Which of the films with (001) faces reaches the wanted ionisation energy

This section follows a search through 11 films with (001) faces for an ionisation energy of 7.08 eV, with a tolerance of 0.10 eV, where each candidate was calculated in turn with r2SCAN+D3(BJ) in the unnamed plane-wave code. Previous calculations supply the band gap for all candidates, listed in the table that follows.

```
candidate	crystal structure	film	band gap (eV)
Ag2CO3(001)	P2_1/m	14.8 Å	1.1
SiO2(001)	rutile	8.0 Å	3.5
CO2(001)	P4_12_12	16.9 Å	6.3
Ca2PN3(001)	Cmce	5.6 Å	2.6
LaSbO4(001)	Pbcn	7.7 Å	2.8
Na2Be2O3(001)	P2_1/c	4.9 Å	3.6
SnO2(001)	rutile	9.7 Å	1.3
HfO2(001)	P2_1/c	7.9 Å	4.7
Li9Bi2Sb(001)	Immm	7.0 Å	0.8
Ag2SeO4(001)	Fddd	15.7 Å	1.1
BaTiS4(001)	C2/c	8.3 Å	1.6
```

For films with (001) faces, previous results indicate that the ionisation energy is mostly higher when the band gap is larger, and the search made use of this.

1. LaSbO4(001) is taken first, and its ionisation energy comes to 6.51 eV.
2. Since the result lies below the target, the next candidate has a larger band gap. It is SiO2(001), at 3.5 eV, and it gives 7.09 eV.

This is the crystal the search was looking for, so no further candidates were examined.